## A crystal of specified band gap from crystals that contain indium

Among 13 crystals that contain indium, one with a band gap of 0.884 eV, within 0.100 eV, is sought. Candidates are calculated one at a time with TPSS in VASP. The crystal structures were relaxed beforehand with LDA. Already known for all candidates is the mean atomic mass:

```
candidate    structure  mean atomic mass (u)
InGeBiS4         I-4m2                  75.0
GaIn2AsN2         P3m1                  67.0
InPt2As         Pmn2_1                 145.0
GaIn2Sb2As        P3m1                 103.0
Sc3InN4           Cmmm                  38.2
Ga2InSbAs2        P3m1                  87.6
Al2Ga2InAs5       Imm2                  68.3
Al4InSbAs4        Imm2                  64.4
InAu2As         Pmn2_1                 145.9
Sc2GaIn2N5         R3m                  45.9
In2Si2O7          C2/m                  36.2
AlGaIn2O6           R3                  42.2
Y3InN4            Cmmm                  54.7
```

For crystals that contain indium, earlier results link a higher mean atomic mass mostly to a smaller band gap. The search uses this to choose candidates. The search starts with Ga2InSbAs2, whose band gap comes out as 0.000 eV. Since the value is too low, the search moves to a lower mean atomic mass: Y3InN4 (54.7 u), giving 0.838 eV. This crystal meets the target 0.884 eV within the tolerance and ends the search after two runs.